The aim of this part of the work was to locate the share of As replaced by P for which the density of BAs (wurtzite) equals 4.2 g/cm³ within a tolerance of 0.1 g/cm³. The calculations were carried out with PBEsol in the unnamed code. Since runs are possible only at 0, 25, 50, 75 and 100 %, the answer is restricted to these values.

The first calculation, at 0 %, gives 5.3 g/cm³. With the first run at the edge of the range giving too high a value, the search could continue in one direction only, and the run at 50 % then gave 4.2 g/cm³. This is close enough to the target of 4.2 g/cm³ to fall within the tolerance, which ended the search.